## Screening crystals that contain tantalum for a given formation energy

The aim is to find, among 10 crystals that contain tantalum, one whose formation energy equals -3.3127 eV/atom within 0.1000 eV/atom. Candidates are calculated one at a time with MACE-MPA-0, using MACE.

Earlier calculations give the mean nearest-neighbour distance for every candidate, as listed in the following table.

<table>
<tr><th>candidate</th><th>structure</th><th>mean nearest-neighbour distance (Å)</th></tr>
<tr><td>HfTiTa2O8</td><td>I4/mmm</td><td>2.1512</td></tr>
<tr><td>Y2TaNO8</td><td>Cm</td><td>1.8478</td></tr>
<tr><td>Ta3Mn3Sn2</td><td>P-6m2</td><td>2.8108</td></tr>
<tr><td>TiTaSi2</td><td>P-6m2</td><td>2.6351</td></tr>
<tr><td>TaNb2C3</td><td>P-3m1</td><td>2.2364</td></tr>
<tr><td>Ta2S5</td><td>Cmmm</td><td>2.3792</td></tr>
<tr><td>Ta2WMoP4</td><td>Pmm2</td><td>2.4574</td></tr>
<tr><td>LuTaO4</td><td>P-4m2</td><td>2.1025</td></tr>
<tr><td>TaWCN</td><td>Cm</td><td>2.1853</td></tr>
<tr><td>TaAl2Rh</td><td>P4/mmm</td><td>2.7548</td></tr>
</table>

For crystals that contain tantalum, earlier results indicate that the formation energy is mostly higher where the mean nearest-neighbour distance is larger. This trend guides the search. As the first candidate, HfTiTa2O8 has a formation energy of -2.9766 eV/atom. Being above the target, the result calls for a smaller mean nearest-neighbour distance. The next candidate, LuTaO4 at 2.1025 Å, gives -3.2892 eV/atom. With a result matching -3.3127 eV/atom, this crystal is the one sought, identified after two runs.